Which of 10 crystals that contain lithium has an effective electron mass of 0.311 mₑ, within 0.040 mₑ? Effective electron mass is calculated for one candidate at a time with optB88-vdW in SIESTA. The band gap of each candidate is known from earlier calculations:

| candidate | structure | band gap (eV) |
|---|---|---|
| NaLiSi4N6 | Cm | 4.58 |
| Li2MoGeO6 | R-3 | 2.03 |
| LiTaNbAgO6 | C2 | 2.25 |
| LiScO2 | P6_3/mmc | 3.83 |
| LiBiO3 | R-3 | 0.70 |
| LiScO2 | P4_12_12 | 4.30 |
| Li3AgCl4 | Pm-3m | 1.85 |
| NaLiCrO4 | Cmcm | 2.53 |
| LiInNCl | R3m | 0.98 |
| Li2HgSnSe3S | Cm | 0.84 |

For crystals that contain lithium, earlier results indicate that the effective electron mass is mostly larger where the band gap is larger. Candidates are selected accordingly.

For NaLiSi4N6, the first candidate, the calculation gives 0.444 mₑ.

Too high. Next candidate with a smaller band gap: LiScO2 (P6_3/mmc) (3.83 eV), result 0.568 mₑ.

The result for LiScO2 (P6_3/mmc) moved away from the target, contrary to the rule of thumb. Band gap is therefore not the only factor. Since the value is above the target, NaLiCrO4 is chosen for its smaller band gap (2.53 eV). Result: 5.138 mₑ.

NaLiCrO4 does not follow the rule of thumb: its result lies further from the target. Band gap alone does not determine the outcome. Since the value is above the target, LiBiO3 is chosen for its smaller band gap (0.70 eV). Result: 0.305 mₑ.

Search complete: this crystal meets 0.311 mₑ.